Tuning the width of the top valence band of MgSe (rock salt) by isotropic strain

The width of the top valence band of MgSe (rock salt) is to reach 2.43 eV, within 0.01 eV, by a suitable choice of isotropic strain. Calculations with r2SCAN in the unnamed code find it. Runs are possible only at 0, +0.5, +1, +1.5, +2, +2.5 and +3 %.

We begin at 0 % and obtain 2.47 eV. Result of the first run: too high, at the end of the range. Hence the search continues on the one remaining side, with +1 %, which gives 2.39 eV.

A straight line through the last two runs reaches the target at about +0.50 %. The nearest available setting is +0.5 %, which gives 2.43 eV. Close enough to 2.43 eV, within the tolerance. Done.